Lattice parameter a of Al5GaN6 (P31m) as a function of share of Al replaced by In

We search for the share of Al replaced by In that brings the lattice parameter a of Al5GaN6 (P31m) to 6.043 Å within 0.030 Å, using PBEsol in VASP. The available runs cover 0, 20, 60, 80 and 100 % and no settings in between.

The search begins at 60 %, which gives 5.769 Å. Too low. Since one point does not fix the direction, a second run at 0 % follows and yields 5.409 Å. The last step goes the wrong way, so the next run moves to the other side, 80 %. It gives 5.898 Å. The step helps but does not reach the target. The next run, at 100 %, gives 6.024 Å. That meets the target of 6.043 Å within the tolerance, and the search stops.